We search 12 crystals of four elements for a maximum zone-centre phonon frequency without LO shift of 133 cm⁻¹, within 20 cm⁻¹, using PBE calculations in the unnamed plane-wave code, one candidate after another. For each candidate, the volume per atom was obtained in earlier calculations. The values are collected here.

```
candidate     structure  volume per atom (Å³)
Cs2AlCuBr6        Fm-3m                30.401
La4MgS6O         P6_3mc                22.522
AlInBiAs             Pm                31.117
HgPbTeSe           P3m1                39.143
CaCuGeSe3           P-6                23.995
In2SiGeO7            Cm                12.907
ScInTeS2           Imm2                33.714
Ba2SrZr3O9       P4/mmm                14.911
Cd2Hg3Te3Se2         Cm                33.928
Sc2SnPbO6        P4/mmm                13.670
GaHg2PtPb2         R-3m                26.360
La2ScFeO6           R-3                12.986
```

In earlier results for crystals of four elements, crystals with a larger volume per atom mostly show a lower maximum zone-centre phonon frequency without LO shift. That is the rule used here to select candidates.

1. The search begins with La2ScFeO6, whose maximum zone-centre phonon frequency without LO shift is 650 cm⁻¹.
2. With the value above the target, Cs2AlCuBr6 is chosen for its larger volume per atom of 30.401 Å³. It yields 230 cm⁻¹.
3. Taking a straight line through the last two points, the target falls at a volume per atom of about 34.423 Å³. Nearest among the rest is Cd2Hg3Te3Se2 at 33.928 Å³, giving 163 cm⁻¹.
4. Since the result is too high, we pick a crystal with a larger volume per atom, namely HgPbTeSe (39.143 Å³), and get 138 cm⁻¹.

That is within the tolerance, so this crystal is the answer, found after four runs.